## A target heat capacity at 300 K among crystals with the fcc structure

This section looks for a crystal among 16 crystals with the fcc structure whose heat capacity at 300 K is 25.0 J/(K·mol of atoms), give or take 0.1 J/(K·mol of atoms). Candidates are calculated one by one with PBEsol in Quantum ESPRESSO 7.5.

Each candidate's volume per atom has been calculated before, and the values are gathered here.

```
candidate,volume per atom (Å³)
Zr,22.2
Pt,15.0
Ba,58.3
Pd,14.6
Ca,40.5
Au,17.0
Rh,13.5
Ti,16.7
Tc,14.0
Al,16.1
Cu,11.3
Hf,21.6
Ag,16.7
Y,30.7
La,34.1
Pb,29.9
```

Looking at earlier results for crystals with the fcc structure, a larger volume per atom usually comes with a higher heat capacity at 300 K. The search makes use of this. The search opens with Ag, and its heat capacity at 300 K is 25.3 J/(K·mol of atoms). Too high, so a smaller volume per atom is called for. The next choice is Cu, at 11.3 Å³, and it yields 24.2 J/(K·mol of atoms). A straight line through the last two results puts the target at a volume per atom of about 15.2 Å³. Of the remaining candidates, Pt (15.0 Å³) comes closest, and it gives 25.8 J/(K·mol of atoms). The last two results, joined by a straight line, suggest a volume per atom of about 13.2 Å³. The closest remaining match is Rh, with 13.5 Å³, giving 24.7 J/(K·mol of atoms). With the result below the target, we try Pd, whose volume per atom of 14.6 Å³ is larger. Its result is 25.6 J/(K·mol of atoms). With the result above the target, we try Tc, whose volume per atom of 14.0 Å³ is smaller. Its result is 25.0 J/(K·mol of atoms). It therefore matches the target of 25.0 J/(K·mol of atoms), and the search is complete.